Searching crystals that contain cadmium for a given effective hole mass

Among 12 crystals that contain cadmium, one is sought whose effective hole mass is 0.22 mₑ, within 0.01 mₑ. Each candidate is calculated in turn, using PBE in VASP 6.6.1.

The following table collects known values. It lists the minimum direct gap of each candidate, as found in earlier calculations.

| candidate | minimum direct gap (eV) |
|---|---|
| MgCdTeS (R3m) | 0.8 |
| Mg2Zn3Cd2Se7 (R3m) | 0.8 |
| Be4CdSe5 (I-4m2) | 2.3 |
| Cd4SeS3 (P-43m) | 0.9 |
| Cd3HgSe2S2 (Pm) | 0.2 |
| La2CdP2Te (P-6m2) | 1.5 |
| CaZnCd2O4 (Pm) | 0.7 |
| Zn2Cd4Se3S3 (P3m1) | 0.6 |
| CdPb3Te3S (Pmm2) | 0.9 |
| MgCd3Te4 (Amm2) | 0.9 |
| Cd6Te3Se2S (Cm) | 0.3 |
| Cd4TeSe2S (Cm) | 0.4 |

For crystals that contain cadmium, a larger minimum direct gap mostly goes with a larger effective hole mass. The search uses this as a guide.

The first candidate is CdPb3Te3S. Its effective hole mass comes out as 0.55 mₑ. This is too high. So the next candidate should have a smaller minimum direct gap. It is Cd3HgSe2S2, with a minimum direct gap of 0.2 eV. It gives 0.13 mₑ. By a linear estimate, the target needs a minimum direct gap of about 0.3 eV. Among the remaining crystals, Cd6Te3Se2S is closest (0.3 eV). It gives 0.14 mₑ. This falls short of the target. The next crystal, Zn2Cd4Se3S3, has a larger minimum direct gap of 0.6 eV. Its result is 0.31 mₑ. A straight line through the last two results puts the target at a minimum direct gap of about 0.4 eV. Of the candidates left, Cd4TeSe2S comes nearest, at 0.4 eV. It gives 0.16 mₑ. No crystal met the target. The search rule and the computed values together suggest a minimum direct gap of 0.4 eV to 0.6 eV. Every untried candidate lies outside this range. In total, five runs were made. The closest result was 0.16 mₑ, obtained for Cd4TeSe2S.